Target: a band gap of 1.3 eV, within 0.1 eV, among 10 crystals of space group P-43m that contain carbon. Candidates are computed one by one using LDA in Quantum ESPRESSO 7.5.

Below are the volumes per atom of the candidates, as found in earlier calculations.

| candidate | volume per atom (Å³) |
|---|---|
| Ti3TaC4 | 12.79 |
| Si4GeC3 | 12.33 |
| Ti3SiC4 | 11.97 |
| Ti3SnC4 | 13.28 |
| Si3GeC4 | 10.47 |
| Ga4C | 15.07 |
| Si3C5 | 8.94 |
| Ti3NbC4 | 12.80 |
| Si7C | 16.79 |
| SiGe3C4 | 11.23 |

Earlier results for crystals of space group P-43m that contain carbon show that those with a larger volume per atom mostly have a smaller band gap, which guides the choice.

The search begins with Ti3NbC4, at 0.0 eV. Too low. Next is Si3C5, with the smaller volume per atom of 8.94 Å³, giving 1.3 eV. This lies close enough to the target of 1.3 eV, which makes this crystal the answer.